Step by step: reaching a chosen minimum direct gap in SiO2 (rutile) by changing the strain along [110] under uniaxial stress

Using PBE0 in VASP, we calculate the minimum direct gap of SiO2 (rutile) at several settings of the strain along [110] under uniaxial stress, looking for the one that gives 7.453 eV within 0.020 eV. Before these calculations, the crystal structures had been relaxed with a different method, PBE. Runs are available at -1.2, 0, +1.2 and +2.4 % and at no other settings.

A first calculation at 0 % yields 7.663 eV. That is too high. With one run we cannot yet tell which way to go, so we try −1.2 % next and get 7.769 eV. A linear estimate from the last two runs points to about +2.4 %. The nearest setting available is +2.4 %, and there the result is 7.445 eV. This result is close enough to the target, so the search stops after three runs.

The table below lists every run described above, in the order in which it was made.

```
strain (%)  minimum direct gap (eV)
0                             7.663
−1.2                          7.769
2.4                           7.445
```